At which biaxial strain in the (0001) plane does the mean nearest-neighbour distance of NiAgAsCl (R3m) come to 2.423 Å, within 0.001 Å? We answer this with calculations using PBEsol in SIESTA 5.4.2. Only the settings -0.8, 0, +0.8 and +1.6 % were available for the calculations.

Starting with 0 %, we get 2.420 Å. The value so far is too low. Since stretching a crystal usually moves its atoms apart, the next setting should lie on the side that corrects this, so we try +1.6 %, which gives 2.427 Å.

A straight line through the last two runs reaches the target at about +0.69 %. The nearest available setting is +0.8 %, which gives 2.424 Å. With this result inside the tolerance, we can stop the search.